### Finding the thickness of a film with (001) faces that gives WSiGe (Cmcm) a chosen surface energy

What thickness of a film with (001) faces gives WSiGe (Cmcm) a surface energy of 1.81 J/m², within 0.01 J/m²? PBE calculations in CP2K 2026.2 provide the answer. The choice is limited to 4.6, 7, 9.3 and 11.6 Å, since runs are possible only there.

The first result, at 9.3 Å, is 1.89 J/m².

Too high, but a single run gives no direction. A second run at 4.6 Å gives 1.81 J/m². This is within the tolerance, so the search ends after two runs.